The target is a band gap of 0.462 eV for Sn2SeS3 (P3m1), within 0.008 eV. The setting to vary is the shear strain between [11-20] and [1-100]. Each run uses revPBE+D3(BJ) in PySCF. Before these calculations, the structures were relaxed with PBE+D3(BJ). The choice of setting is limited to 0, +0.75, +1.5 and +2.25 %.

The first run is at 0 %. It gives 0.628 eV.

Run one used an end setting and came out too high. That leaves settings on one side only. Next is +1.5 %, which gives 0.517 eV.

A straight line through the last two runs reaches the target at about +2.24 %. The nearest available setting is +2.25 %. It gives 0.463 eV.

This is within the tolerance. The search ends.